Among 9 single layers, we seek one with an energy above the bulk of 0.47 J/m², allowing a deviation of 0.01 J/m². Each candidate is calculated separately with PBEsol+D3(BJ), using SIESTA.

For each candidate, the mean nearest-neighbour distance is already available from earlier calculations and is collected in the table that follows.

| candidate | mean nearest-neighbour distance (Å) |
|---|---|
| Sb2As2Te5Se | 2.85 |
| Ga2In2TeSe3 | 2.54 |
| Bi3SbTe6 | 3.04 |
| LiBiBr2Cl2 | 2.67 |
| HgPbTeSe | 2.80 |
| BiSbTe3 | 3.04 |
| Zn2PBr | 2.35 |
| SnSe2 | 2.72 |
| GaSe | 2.45 |

The choice of candidates followed a trend seen in earlier results for single layers, where a larger mean nearest-neighbour distance mostly comes with a higher energy above the bulk.

For BiSbTe3, the first crystal tried, the result is 0.80 J/m².

The result is too high. A crystal with a smaller mean nearest-neighbour distance is chosen next, namely Ga2In2TeSe3, with 2.54 Å, and the calculation gives 0.49 J/m².

A linear estimate from the last two results suggests a mean nearest-neighbour distance of about 2.51 Å. Among the crystals not yet calculated, GaSe is the closest, at 2.45 Å, and its result is 0.48 J/m².

This crystal is therefore the one the search was looking for, found after three runs.